# Target volume per atom for CaGe2 (P6_3mc): search over biaxial strain in the (0001) plane

Goal: a volume per atom of 24.5 Å³ for CaGe2 (P6_3mc), within 0.1 Å³, by varying the biaxial strain in the (0001) plane. All runs use PBE in VASP 6.6.1. Runs are possible only at 0, +1, +2 and +3 %.

The search starts at 0 % with a result of 24.2 Å³.

The current value is too low. Since stretching a crystal usually gives it more volume, the next run uses +1 %, which gives 24.5 Å³. The result lies within the tolerance of the target, and the search stops after two runs.